Targeting a given density within crystals with the zinc-blende structure

The search covers 10 crystals with the zinc-blende structure, looking for a density of 7.226 g/cm³ with a tolerance of 0.090 g/cm³. Each candidate is calculated separately with PBE+SOC in VASP 6.6.1.

The mean atomic mass of each candidate is already known and listed below.

```
candidate  mean atomic mass (u)
NaI                       74.95
HgS                      116.33
InP                       72.90
MoSb                     108.86
CdS                       72.23
BAs                       42.87
InF                       66.91
InAs                      94.87
CdSe                      95.69
GaSb                      95.74
```

Among crystals with the zinc-blende structure, a higher mean atomic mass mostly goes with a higher density, according to earlier results. The search uses this trend to pick the next candidate.

1. InF comes first and gives 4.096 g/cm³.
2. This is too low, so a crystal with a higher mean atomic mass is next: HgS, with 116.33 u. It gives 7.205 g/cm³.

After two runs, HgS gives 7.205 g/cm³ and meets the target.